We look for a crystal among 10 sheets that contain iodine whose electron affinity is 4.49 eV, to within 0.07 eV. Candidates are calculated one by one with LDA in GPAW 26.7.0. Before these calculations, all structures had been relaxed with rev-vdW-DF2. We already have the band gap of every candidate from earlier calculations. These values are:

```
candidate          form  band gap (eV)
LiAgReI6   single layer           0.23
Na2ReI6    single layer           0.64
Sn2SbS2I3  single layer           1.08
TiMnI6     single layer           0.28
MnI2           2 layers           0.72
BiIO           2 layers           1.41
Ge2IN          2 layers           0.78
TlI            3 layers           2.09
TlAuI4     single layer           0.59
PbI2           2 layers           2.29
```

We rely on a trend seen in earlier results for sheets that contain iodine. Those with a larger band gap mostly have a smaller electron affinity.

Starting with Sn2SbS2I3, we obtain 4.37 eV.

The value lies below the target. The next candidate, Ge2IN, has a smaller band gap of 0.78 eV and yields 4.53 eV.

This crystal is the one the search was for. It took two runs to find it.